Calculations with GLLB-SC in GPAW are used to determine the pressure at which SrAgOF (P4/nmm) has a minimum direct gap of 1.60 eV, within 0.01 eV. Before these calculations, all structures had been relaxed using PBE. Calculations are available only at 0, 2, 4 and 8 GPa, so the question can be answered only for these settings.

The first run, at 0 GPa, gives 1.55 eV.

Because the opening run at the extreme end of the range already produced a value below the target, the search could move in one direction only. At 2 GPa the result was 1.60 eV.

With 1.60 eV at 2 GPa, the target of 1.60 eV is met, and two runs were needed.